**Matching a wanted minimum direct gap for KScHf2O6 (Amm2) by adjusting the pressure**

The task is to find the pressure that puts the minimum direct gap of KScHf2O6 (Amm2) at 3.67 eV, with a tolerance of 0.01 eV. We calculate with PBE, using GPAW. The available settings are 0, 2.5, 5, 7.5 and 10 GPa. There are no runs at any other setting.

First run, at 0 GPa: 3.62 eV. We started at one end of the settings and landed too low. So the search continues on the only side left, with 5 GPa, giving 3.67 eV. This lies within the tolerance of the target, and the search is done.